Among 10 crystals that contain gallium, one with a band gap of 1.08 eV, within 0.10 eV, is sought. Calculations use PBEsol in GPAW, for one candidate at a time. A separate relaxation with LDA gave the crystal structures used here.

The known mean atomic mass of the candidates is as follows.

| candidate | structure | mean atomic mass (u) |
|---|---|---|
| SrHfGa10Fe2 | Pmmm | 76.79 |
| YAlGaN3 | Cm | 37.94 |
| TaGaO4 | C2 | 52.44 |
| YScGaN3 | Imm2 | 40.93 |
| LuAl2GaO6 | R3 | 39.47 |
| GaCu2BSe4 | I-4 | 65.44 |
| Al2GaInSe6 | R3 | 71.23 |
| GaAlAs2 | Cm | 61.64 |
| AlGa2InSb4 | Ima2 | 96.04 |
| KGaCuAs2 | P-4m2 | 64.44 |

Among crystals that contain gallium, earlier results link a higher mean atomic mass to a smaller band gap in most cases. This guides the search.

The search begins with SrHfGa10Fe2, which gives a band gap of 0.00 eV. Since the result is too low, KGaCuAs2 comes next. Its mean atomic mass of 64.44 u is lower. The calculation gives 0.00 eV. The value falls short of the target. A lower mean atomic mass is called for. TaGaO4 has 52.44 u and gives 3.39 eV. A linear estimate from the last two results points to a mean atomic mass near 60.62 u. The closest remaining candidate is GaAlAs2 (61.64 u). Its result is 1.11 eV. This is the crystal that was sought.